At which biaxial strain in the (0001) plane does LaCuO2 (R-3m) attain a band gap of 4.018 eV (tolerance 0.009 eV)? This is addressed with HSE06+D3(BJ) calculations performed in the unnamed plane-wave code. Crystal structures were relaxed beforehand with PBE. Calculations are available only at the following settings: -1.5, -0.75, 0, +0.75 and +1.5 %.

At 0 %, the initial calculation yields 3.935 eV. This is below the target. A second run at −1.5 % establishes the direction and gives 4.013 eV. The target of 4.018 eV is thus reached within tolerance after two runs.